For Nb5C2N3 (Immm), we seek the biaxial strain in the (001) plane at which the volume per atom equals 11.06 Å³ within 0.03 Å³, using PET-OMAD-S calculations in UPET. For reference, the available settings are -2.4, -1.2, 0, +1.2 and +2.4 %, and no others.

Starting at 0 %, the calculation gives 10.76 Å³. It is known that stretching a crystal usually gives it more volume. With the current value too low, the next setting to try is +1.2 %, which yields 10.91 Å³. From the last two runs, a linear estimate gives roughly +2.4 %. The next run is at +2.4 %, the nearest available setting, with a result of 11.06 Å³. This lies within the tolerance, so the search ends after three runs.